Target: a surface energy of 0.659 J/m², within 0.020 J/m². The candidates are 10 films that contain phosphorus. Their surface energy is calculated one by one with MACE-MPA-0+D3(BJ) in MACE.

The table below shows the mean nearest-neighbour distance for each candidate. These values come from earlier calculations.

| candidate | crystal structure | film | mean nearest-neighbour distance (Å) |
|---|---|---|---|
| CaCdGeP2(11-20) | P6_3mc | 4.0 Å | 2.53 |
| In3SbAsP(100) | Imm2 | 10.9 Å | 2.62 |
| Al3In3Sb2AsP3(10-10) | P31m | 6.3 Å | 2.46 |
| GaBP2(11-20) | R3m | 5.2 Å | 2.02 |
| InP(11-20) | wurtzite | 4.2 Å | 2.49 |
| Al3P2N(11-20) | P3m1 | 5.4 Å | 2.08 |
| SrCaPCl(110) | P4/mmm | 6.1 Å | 2.87 |
| Ta2As3P(010) | Cm | 8.3 Å | 2.53 |
| Ga5AsP4(010) | Cm | 3.9 Å | 2.32 |
| Ga4InP5(11-20) | R3m | 5.9 Å | 2.35 |

Earlier results cover films that contain phosphorus. In them, a lower surface energy usually accompanies a larger mean nearest-neighbour distance. That trend guides which candidate comes next.

1. A first calculation for CaCdGeP2(11-20) gives 0.767 J/m².
2. The result is above the target. So a crystal with a larger mean nearest-neighbour distance comes next: In3SbAsP(100), at 2.62 Å. It yields 0.643 J/m².

This is the crystal sought. The search is complete.